For KCo2Hg9 (P6/mmm) I look for the strain along [1-100] under uniaxial stress at which the mean nearest-neighbour distance comes to 2.8749 Å, within 0.0005 Å, using PBE calculations in VASP. The runs I have available cover -2, -1, 0, +1 and +2 % and nothing in between.

The first run, at 0 %, gives 2.8739 Å.

The value so far is too low. Since stretching a crystal usually moves its atoms apart, I move to +1 %, which gives 2.8751 Å.

That meets the target 2.8749 Å within the tolerance, and I stop.

For exactly 2.8749 Å, interpolation between the runs gives about +0.83 %.